The task is to determine the shear strain between [11-20] and [1-100] that brings the mean nearest-neighbour distance of Ca2HN (P-3m1) to 2.4462 Å ± 0.0020 Å, by calculations with PBE in GPAW. Results can be obtained at 0, +1.5, +3 and +4.5 %, but not at intermediate settings.

At 0 %, the starting point, the result is 2.4791 Å.
A value too high at the extreme setting leaves settings on one side only. Of these, +3 % comes next. Its result is 2.4567 Å.
The last two runs, joined by a straight line, meet the target near +4.4 %. Of the available settings, +4.5 % is closest. It gives 2.4460 Å.
The target is reached at +4.5 %, which gives 2.4460 Å.